Determination of the biaxial strain in the (001) plane at which CoNi3Si2Ge2 (Pm) attains a specified density

A value of the biaxial strain in the (001) plane is sought for which CoNi3Si2Ge2 (Pm) has a density of 7.42 g/cm³, within 0.01 g/cm³. The density is calculated with PBEsol using VASP. Runs are limited to the following settings: -1.2, 0, +1.2 and +2.4 %.

Starting at 0 %, the calculation yields 7.34 g/cm³.

Because stretching a crystal usually lowers its density, a value that is too low indicates on which side the search should continue. Accordingly, -1.2 % is tried next, and 7.42 g/cm³ is obtained.

Agreement with the target within the tolerance is reached, and the search is closed, two runs having been made.